We look for a minimum optical phonon frequency of 72 cm⁻¹, within 7 cm⁻¹, among 13 crystals of the CdI2 type. The candidates are calculated one after the other with PBE+D3(BJ), run in VASP 6.6.1.

For every candidate, the bulk modulus is already known from earlier calculations. Here they are.

```
candidate  bulk modulus (GPa)
PtSe2                   70.34
SnSe2                   34.34
HfS2                    40.05
VS2                     55.64
ZrTe2                   33.82
MgI2                    17.87
VSe2                    40.70
HfSe2                   36.81
MgBr2                   19.75
CdCl2                   21.66
PdTe2                   72.75
HfO2                    69.17
HfTe2                   32.54
```

Among crystals of the CdI2 type, a higher bulk modulus has mostly gone with a higher minimum optical phonon frequency in earlier results. This helps us decide which candidate to try.

Our first calculation is for HfO2. The minimum optical phonon frequency is 280 cm⁻¹. Too high. To bring the value down, we move to a lower bulk modulus. The next candidate is MgI2 with 17.87 GPa, and it gives 67 cm⁻¹. We are now within the tolerance, so this is the crystal the search was meant to find.